Which of 12 crystals that contain nitrogen had a mean nearest-neighbour distance of 2.0500 Å, to within 0.0100 Å, was determined by calculating one candidate at a time with r2SCAN in VASP 6.6.1. Each candidate was listed with its mean atomic mass, which was known beforehand.

```
candidate            mean atomic mass (u)
Al2In2BN5 (I-4m2)                   36.44
W2MoN3 (Amm2)                       84.28
In2BN3 (P3m1)                       47.08
TaV2CN2 (Amm2)                      53.81
Hf2SN2 (P-3m1)                      83.41
Al2InSi3C3N3 (P31m)                 27.59
Zr2Hf2TaNbN6 (Amm2)                 74.78
NbCr2MoN2 (P4mm)                    53.48
Al2GaIn5Sb2N6 (Pm)                  64.08
HfNbAlN3 (P3m1)                     56.73
ZrCrN2 (P-6)                        42.81
Y3In2BN6 (P4mm)                     49.27
```

For crystals that contain nitrogen, earlier results showed that the mean nearest-neighbour distance was mostly larger where the mean atomic mass was higher. The search made use of this.

First, W2MoN3 was calculated, giving 2.1792 Å. The value lay above the target. Al2GaIn5Sb2N6, with a lower mean atomic mass of 64.08 u, was calculated next and gave 2.1153 Å. The linear estimate from the last two results pointed to a mean atomic mass of about 43.44 u, and ZrCrN2, whose mean atomic mass was 42.81 u, came closest of the remaining crystals. It gave 2.0126 Å. A linear estimate from the last two results placed the target near a mean atomic mass of 50.56 u. The closest remaining candidate was Y3In2BN6, at 49.27 u, which gave 1.9868 Å. Contrary to the rule of thumb, Y3In2BN6 gave a result further from the target. The mean atomic mass evidently did not decide everything, and the search continued. Since the value was below the target, the search moved to a higher mean atomic mass with HfNbAlN3, at 56.73 u, which gave 2.1147 Å. A straight line through the last two results put the target at a mean atomic mass of about 52.96 u. Of the remaining candidates, NbCr2MoN2 (53.48 u) came nearest and gave 2.0564 Å. This crystal met the tolerance, and the search stopped after six runs.